Using CP2K 2026.2 at the LDA level, we search for the biaxial strain in the (0001) plane at which TiSe2 (CdI2 type) attains a mean nearest-neighbour distance of 2.5301 Å, to within 0.0010 Å. The settings considered here are limited to 0, +1, +2 and +3 %.

An initial run at 0 % yields 2.5155 Å.

The present value is too low. Because stretching a crystal usually moves its atoms apart, the appropriate next setting is +1 %, and this yields 2.5225 Å.

The last two runs, joined by a straight line, indicate a setting of about +2.1 %. The nearest available choice is +2 %, returning 2.5301 Å.

Agreement with 2.5301 Å is thus achieved within the tolerance, concluding the search after three runs.